How to screen crystals of space group P3m1 for a target mean nearest-neighbour distance

Here we look for a crystal with a mean nearest-neighbour distance of 2.7837 Å, within 0.0300 Å, among 10 crystals of space group P3m1. One candidate at a time is calculated with PBE using VASP.

The following table shows the mean atomic mass of each candidate, known in advance.

```
candidate    mean atomic mass (u)
Ga2BAs3                      62.5
TiVCN                        31.2
Si3CO8                       18.7
TaCdSb2                     134.2
CoCuSbP                      68.8
Al2InP2N                     40.8
InAg                        111.3
Ta3Co2NiSi3                  89.3
HfNb3Al2C2                   66.9
Zn6TeSeS4                    60.6
```

What do earlier results for crystals of space group P3m1 tell us? Mostly, a higher mean atomic mass goes together with a larger mean nearest-neighbour distance, and we will let this guide the choice.

Starting with Ta3Co2NiSi3, the calculation yields 2.3985 Å. This is too low, so a crystal with a higher mean atomic mass is taken next: TaCdSb2, with 134.2 u. It gives 2.8006 Å. This is the crystal we were looking for, so the search is finished.